Calculations with r2SCAN in GPAW are used to find the biaxial strain in the (001) plane that gives TiRh (P4/mmm) a Fermi velocity of 3.610 ×10⁵ m/s, with a tolerance of 0.008 ×10⁵ m/s. Runs are available at 0, +1.2, +2.4 and +3.6 % and at no intermediate or further settings.

The run at 0 % is the first and gives 3.723 ×10⁵ m/s.

The first run used a setting at one end of the available range, and the result was too high. Only settings on one side are therefore left, and +2.4 % was run next. It gave 3.605 ×10⁵ m/s. This meets the target within the tolerance. The search stops here, with two runs made in total.